Which of the crystals with the rock-salt structure has the wanted maximum zone-centre phonon frequency without LO shift

Which of 10 crystals with the rock-salt structure has a maximum zone-centre phonon frequency without LO shift of 482.17 cm⁻¹, to within 20.00 cm⁻¹? I answer it with SCAN in VASP, one candidate after another. The volume per atom of each candidate is known from earlier calculations and appears in the table below.

```
candidate	volume per atom (Å³)
ZrN	12.047
AlN	8.164
TaC	10.984
BiTe	33.155
HfC	12.281
AgF	14.695
AgBr	23.905
AgCl	21.022
AgI	28.290
SnP	21.449
```

The choice follows a trend from earlier results for crystals with the rock-salt structure: a larger volume per atom mostly comes with a lower maximum zone-centre phonon frequency without LO shift.

For HfC, the first candidate, the maximum zone-centre phonon frequency without LO shift comes out at 420.89 cm⁻¹.

The result falls short, so a crystal with a smaller volume per atom comes next. For TaC (10.984 Å³) I get 531.64 cm⁻¹.

That is too high, so I take a crystal with a larger volume per atom next: ZrN, whose volume per atom is 12.047 Å³. It gives 486.76 cm⁻¹.

That is within the tolerance, so this is the crystal the search was for.